Goal: a band gap of 2.64 eV (within 0.02 eV) for GeSn3O8 (Pmmm), to be reached by adjusting the biaxial strain in the (001) plane. All runs used HSE06@PBE in GPAW. The calculations started from structures already relaxed with PBEsol. Settings available for the runs: -1.5, -1, -0.5 and 0 %. Nothing in between could be run.

Started at 0 %. Result: 2.53 eV. The first run had used a setting at one end of the range, and its result was too low. Only settings on one side were left, so -1 % came next. It gave 2.78 eV. A linear estimate placed the target at about -0.44 %. The run was made at -0.5 % instead, as the nearest possible setting, and gave 2.65 eV. That met the target within the tolerance. The search was closed after three runs.